## Matching a set minimum direct gap among crystals that contain caesium

The task is to find, among 10 crystals that contain caesium, one whose minimum direct gap is 7.5 eV within 0.2 eV. Calculations use HSE06@PBE in GPAW 26.7.0, one crystal at a time. The structures used here were relaxed with PBE in advance. Already available for all candidates is the mean atomic mass:

| candidate | mean atomic mass (u) |
|---|---|
| CsBa2Br5 (I4/mcm) | 100.9 |
| CsNaF2 (R-3m) | 48.5 |
| Cs3SbAsBr9 (P3m1) | 93.9 |
| Cs4NbBiI12 (R-3m) | 130.9 |
| Cs2NaBiF6 (Fm-3m) | 61.2 |
| Cs2HF (R-3m) | 71.5 |
| CsRbSnBr6 (F-43m) | 90.7 |
| CsRbCl8 (Pc) | 50.2 |
| Cs2PtC2 (P-3m1) | 97.0 |
| CsSnI2Cl (Pmmm) | 108.2 |

Earlier results show a pattern for crystals that contain caesium. Those with a higher mean atomic mass mostly have a smaller minimum direct gap, which guides the next pick. Calculated first, Cs3SbAsBr9 has a minimum direct gap of 2.7 eV. To bring the value up, CsNaF2 follows, whose mean atomic mass of 48.5 u is lower. Result: 7.5 eV. The match to 7.5 eV identifies this crystal as the one sought. Two runs were made in all.